# Setting the biaxial strain in the (001) plane to obtain a given minimum direct gap for ZnSe (zinc blende)

The aim is to find the biaxial strain in the (001) plane that brings the minimum direct gap of ZnSe (zinc blende) to 2.527 eV within 0.001 eV. We calculate this with PBEsol0 in PySCF 2.15.1. The structures come from a prior relaxation with PBE. We compute this quantity only at -1, -0.5, 0, +0.5 and +1 %.

A first calculation at 0 % gives 2.519 eV. A second run at +1 % gives 2.426 eV. It is needed because the first value is too low and one run does not show which way to move.

The last step goes the wrong way, so we move to -0.5 %, on the other side, which gives 2.524 eV. This moves toward the target without reaching it. A further step to -1 % gives 2.527 eV. This result lies within the tolerance, and the search ends.